**Finding the share of Ga replaced by Al that gives Ga5P4N (Imm2) the wanted longitudinal speed of sound**

For Ga5P4N (Imm2), we look for the share of Ga replaced by Al at which the longitudinal speed of sound comes to 6.166 km/s, allowing 0.100 km/s either way. We use PET-MAD-S 1.6 in UPET for each calculation. For this question, the runs are limited to 0, 20, 60, 80 and 100 %. Other settings cannot be computed here.

At 80 %, the first calculation gives 7.595 km/s. This value is above the target. With only one run, we cannot yet tell which direction helps, so we try 20 % next and get 6.432 km/s.

With a straight line through the two latest results, we expect the target near 6 %. The nearest setting we have is 0 %, and there we get 6.162 km/s. So the answer is 0 %, where the value is 6.162 km/s. That took three runs in all.